The task is to find the pressure that gives FeAsCl (Pmn2_1) a band gap of 2.41 eV within 0.01 eV. Each run is an r2SCAN0 calculation in VASP. Before these calculations, the structures had been relaxed with PBEsol. The set of possible settings is fixed: 0, 2.5, 5 and 7.5 GPa.

Starting at 0 GPa, the result is 2.31 eV.

The opening run was at the limit of the settings and gave too low a value. All other settings are therefore on the same side, and 5 GPa came next. It returned 2.38 eV.

Linearly, the last two runs point to about 7.1 GPa. The nearest setting is 7.5 GPa, and the calculation there gives 2.42 eV.

This is close enough to 2.41 eV, and the search ends after three runs.

For reference, this is the full list of runs, in the sequence they were carried out:

| pressure (GPa) | band gap (eV) |
|---|---|
| 0 | 2.31 |
| 5 | 2.38 |
| 7.5 | 2.42 |